# Locating a crystal with a specified bulk modulus among crystals that contain molybdenum

The aim is to find, among 10 crystals that contain molybdenum, one with a bulk modulus of 232.83 GPa within 7.00 GPa. Candidates are calculated one by one using MACE-MPA-0 in MACE. Values of volume per atom from earlier calculations are available for all candidates:

| candidate | structure | volume per atom (Å³) |
|---|---|---|
| Ta3Mo5 | Im-3m | 16.58 |
| Na2ZrMoO6 | R3 | 12.71 |
| CoNiMoSi6 | Imm2 | 13.71 |
| MoSiC2 | P6_3mc | 11.64 |
| RuMoN2 | P-3m1 | 9.83 |
| CoNiMoSi6 | I4mm | 13.84 |
| TaNb2Co8Mo | P-4m2 | 12.60 |
| HfTa2MoC4 | R3m | 11.25 |
| CrMo3C2N2 | P-3m1 | 9.66 |
| TiMo3C2N2 | P3m1 | 10.17 |

The search draws on a trend seen in earlier results for crystals that contain molybdenum, where a larger volume per atom mostly comes with a lower bulk modulus.

We begin with Na2ZrMoO6, which gives 99.94 GPa. The result lies below the target. We therefore move to a smaller volume per atom and try CrMo3C2N2 (9.66 Å³), which gives 386.31 GPa. Linear estimate for the volume per atom at the target: about 11.29 Å³. Nearest remaining candidate: HfTa2MoC4, at 11.25 Å³, giving 344.07 GPa. As the value exceeds the target, a crystal with a larger volume per atom is chosen next. This is TaNb2Co8Mo, at 12.60 Å³, and the result is 231.39 GPa. This is the crystal the search was looking for, so it ends here.